Screening crystals of space group Pm that contain phosphorus by mean nearest-neighbour distance

Problem: which of 9 crystals of space group Pm that contain phosphorus has a mean nearest-neighbour distance of 2.3737 Å, within 0.0080 Å? The mean nearest-neighbour distance is calculated with PET-MAD-S 1.6+D3(BJ) in UPET, one candidate at a time.

Known in advance for every candidate: the mean atomic mass.

```
candidate    mean atomic mass (u)
In4AsP3                     78.39
Al10SbAsP8                  35.71
AlGa3SbAs2P                 67.34
GaInAsP                     72.61
Ga10SbAsP8                  57.09
GaIn3As3P                   83.74
Ga6SbAsP4                   61.58
In10SbAsP8                  79.63
AlInB6P4N4                  24.16
```

For crystals of space group Pm that contain phosphorus, earlier results indicate that the mean nearest-neighbour distance is mostly larger where the mean atomic mass is higher. The choice of candidates follows this trend.

The first candidate is In4AsP3. Its mean nearest-neighbour distance comes out at 2.5532 Å.

Too high, so a lower mean atomic mass is chosen: AlGa3SbAs2P, at 67.34 u. Result: 2.4309 Å.

From the last two results, a straight line places the target near a mean atomic mass of 62.17 u. Nearest among those left: Ga6SbAsP4 (61.58 u). Result: 2.3746 Å.

With 2.3746 Å, Ga6SbAsP4 fulfils the condition after three runs.